Here we search 10 crystals that contain lanthanum for one with a volume per atom of 12.9 Å³, accepting a deviation of 0.5 Å³. The calculations, made one candidate at a time, use PBE in Quantum ESPRESSO. The following table lists the known mean atomic mass of each crystal.

| candidate | mean atomic mass (u) |
|---|---|
| La2Zn4AsPC2 (P4mm) | 67 |
| LaTaN2F2 (Cmc2_1) | 64 |
| La2Sb (I4/mmm) | 133 |
| LaAlAu3Si (P2/m) | 131 |
| La2VRuO6 (P4/mmm) | 53 |
| LaAl2BiO6 (R32) | 50 |
| LiLaHf3PbO9 (P3m1) | 69 |
| La2Au2SnAs (P-6m2) | 144 |
| LaMgGa (P-62m) | 78 |
| La2LuScO6 (Pm) | 59 |

To choose among the candidates, we can draw on earlier results for crystals that contain lanthanum. In these, crystals with a higher mean atomic mass mostly have a larger volume per atom.

We begin with LaAl2BiO6. Its volume per atom comes out as 11.1 Å³. We are below the target, so we look for a higher mean atomic mass. The choice falls on La2LuScO6, with 59 u, which gives 14.7 Å³. From a straight line through the last two results we estimate a mean atomic mass of about 54 u. The best match among the remaining crystals is La2VRuO6 (53 u), for which we find 12.3 Å³. In summary, the search closes without a result. The results so far and the guiding rule point to a mean atomic mass between 53 u and 59 u, but no untried candidate lies in that range. Across three runs, the closest value was 12.3 Å³, obtained for La2VRuO6.